The task is to find, among 12 crystals that contain lead, a crystal with a mean nearest-neighbour distance of 1.9771 Å, within 0.0500 Å. We calculate the mean nearest-neighbour distance for one candidate after another, with HSE06 in VASP. For every candidate the mean atomic mass is known in advance, as listed below.

```
candidate          structure  mean atomic mass (u)
PbTe               NiAs type                167.40
BaPb2              CdI2 type                183.91
Pb8Te3SeS4                Pm                140.48
SrYPb6                 Fm-3m                177.47
ZnBePbSe3               P3m1                 86.42
Sn3PbTe4               Pm-3m                134.22
MgZnPbSe3               P3m1                 88.97
Pb4TeSeS2               P2/m                137.44
CsPbBr3     cubic perovskite                115.96
Zn2PbO4                 Cmmm                 57.42
NbAlPb2O6              Fm-3m                 63.03
ZnHg2PbSe4               R3m                123.71
```

Earlier results for crystals that contain lead show that those with a higher mean atomic mass mostly have a larger mean nearest-neighbour distance. We use this to guide the choice of candidates. Our starting candidate is Sn3PbTe4. Its mean nearest-neighbour distance turns out to be 3.1981 Å. That lies above the target, so we look for a lower mean atomic mass. The choice is Zn2PbO4, whose mean atomic mass is 57.42 u, and the result is 1.9818 Å. The result lies within the tolerance, which makes this the crystal sought. No further candidates need to be checked.